## Finding a target electronic permittivity among crystals of two elements

Among 10 crystals of two elements, I looked for one with an electronic permittivity of 4.535 to within 0.200, running PBE+D3 in Quantum ESPRESSO on one candidate after the other.

The table lists the band gap for each candidate, as obtained in earlier calculations.

| candidate | structure | band gap (eV) |
|---|---|---|
| AlP | wurtzite | 1.9 |
| LiBr | rock salt | 5.1 |
| AlN | P6_3/mmc | 3.4 |
| CaTe | rock salt | 1.4 |
| AlSb | zinc blende | 1.3 |
| LiI | rock salt | 4.4 |
| SrSe | rock salt | 2.2 |
| NaCl | rock salt | 5.1 |
| AlAs | zinc blende | 1.5 |
| SrS | rock salt | 2.5 |

Earlier results for crystals of two elements show that those with a larger band gap mostly have a lower electronic permittivity. That guides the choice of the next candidate. I started with AlP and got an electronic permittivity of 8.158. That is too high, so the next pick has a larger band gap: AlN, with 3.4 eV. It gives 4.654. With this result inside the tolerance, the search is complete after two runs.